I wanted one of 10 crystals that contain germanium with a minimum direct gap of 0.80 eV, within 0.03 eV. The candidates were calculated one by one with GFN1-xTB in tblite 0.8.0. The atomic positions and cells were relaxed with PBEsol first, and the calculations here were run on those structures.

The table lists the mean atomic mass of each candidate, which was known beforehand:

```
candidate,structure,mean atomic mass (u)
Si13Ge,Cm,31.3
Si12Ge3Sn,Cm,42.1
Si5Ge6Sn,Cm,57.9
Si4Ge,R3m,37.0
Si7Ge3,R3m,41.4
Si4GeC5,P3m1,24.5
Si13Ge,R3m,31.3
Si4Ge,R-3m,37.0
SiGe,Cm,50.4
Si7Ge,R3m,33.7
```

Among crystals that contain germanium, the earlier data show mean atomic mass and minimum direct gap mostly moving in opposite directions: a higher mean atomic mass usually means a smaller minimum direct gap. The choice of candidates follows that.

Starting with SiGe, the calculated minimum direct gap is 0.36 eV. Too low. Moving to a lower mean atomic mass, the next candidate is Si7Ge3 (41.4 u), which gives 1.02 eV. Going by a straight line through the last two results, the target sits at roughly 44.4 u in mean atomic mass. Next is Si12Ge3Sn (42.1 u), the closest match left, at 0.40 eV. After three runs, I have to report that the search came up empty. The results and the search rule both point to a mean atomic mass somewhere between 41.4 u and 42.1 u, and there's no untried candidate in that interval. Si7Ge3's value of 1.02 eV was the nearest we got.